Selecting from crystals that contain bismuth by density

Task: among 12 crystals that contain bismuth, identify one whose density is 5.2 g/cm³ to within 0.1 g/cm³. The density is obtained with PBE calculations in the unnamed code, one crystal at a time. Each candidate's mean atomic mass is already available and is listed here.

| candidate | mean atomic mass (u) |
|---|---|
| V3Bi3N8 (Pm) | 64 |
| KZr2BiO6 (C2/m) | 53 |
| Sr6GaBiO2 (P4/mmm) | 84 |
| PbBi (R-3m) | 208 |
| K6BiAs (P4/mmm) | 65 |
| GaIn2BiSb2 (Cm) | 125 |
| NaLi2Bi3S6 (C2/m) | 71 |
| K3Ag3Bi2 (P-6m2) | 107 |
| Au2BiSbS4 (Cc) | 107 |
| Ba3Ca3AlBiO2 (P-4m2) | 80 |
| CeMgBiSb (P4/nmm) | 124 |
| AuBiS2 (P-6m2) | 118 |

In earlier results for crystals that contain bismuth, the mean atomic mass and density mostly rise together, a higher mean atomic mass going with a higher density. This shapes the choice.

We begin with CeMgBiSb, which gives 7.2 g/cm³. Too high, so Ba3Ca3AlBiO2 is tried next, with its lower mean atomic mass of 80 u. Result: 4.7 g/cm³. Linearly, the target corresponds to a mean atomic mass of about 89 u. Among the remaining crystals, Sr6GaBiO2, with 84 u, is nearest. It gives 5.0 g/cm³. Since the value falls short of the target, we choose a higher mean atomic mass: Au2BiSbS4 (107 u), which gives 5.2 g/cm³. That matches the target within the tolerance, and the search is complete after four runs.